### Target transverse speed of sound among elemental crystals

I look among 8 elemental crystals for one with a transverse speed of sound of 1.9 km/s within 0.1 km/s, calculating each candidate in turn with AM05 in Quantum ESPRESSO 7.5.

The table gives the volume per atom of each candidate, taken from earlier calculations.

| candidate | volume per atom (Å³) |
|---|---|
| Mn (fcc) | 10.3 |
| Ni (fcc) | 10.3 |
| Te (P3_121) | 32.2 |
| Cu (fcc) | 11.2 |
| Pd (fcc) | 14.6 |
| Ir (fcc) | 14.0 |
| Al (fcc) | 16.1 |
| Hf (fcc) | 21.6 |

In earlier results for elemental crystals, the transverse speed of sound mostly falls as the volume per atom rises, so a larger volume per atom points to a lower transverse speed of sound. I picked candidates on that basis.

My first calculation is for Cu and gives 2.6 km/s. Since the value is above the target, I choose Al, whose volume per atom is larger at 16.1 Å³. Its result is 3.7 km/s. The result for Al moved away from the target, against the rule of thumb, so the volume per atom is not all that counts. I continue the search. To bring the value down, I pick Te, with a larger volume per atom (32.2 Å³), and get 1.9 km/s. It matches the target of 1.9 km/s, so the search ends with this crystal.